The goal is a volume per atom of 37.6 Å³, within 0.7 Å³. We test 10 crystals of three elements one by one, using PBE in VASP.

For each candidate, the known mean atomic mass is given below.

\begin{tabular}{lr}
\hline
candidate & mean atomic mass (u) \\
\hline
BeCd3S2 (Cmmm) & 68.39 \\
Be3ReH (Pmmm) & 42.85 \\
Rb3NbS3 (P6mm) & 63.64 \\
Ba2BiSb2 (Immm) & 145.43 \\
InB3As4 (I-42m) & 55.87 \\
AlGa2As3 (P-6m2) & 65.20 \\
KPrBr4 (P4/mmm) & 83.27 \\
Ga2PdS2 (Cmmm) & 62.00 \\
Ca2BF (P-3m1) & 27.49 \\
Sb2Te2O3 (R-3m) & 78.10 \\
\hline
\end{tabular}

For crystals of three elements, mean atomic mass and volume per atom mostly rise together in earlier results. A higher mean atomic mass therefore suggests a larger volume per atom.

The first candidate is InB3As4. Its volume per atom comes out at 17.2 Å³.

Since this is too low, a crystal with a higher mean atomic mass is taken next: Ba2BiSb2, with a mean atomic mass of 145.43 u, which gives 37.8 Å³.

This is the crystal sought. In total, two runs were made.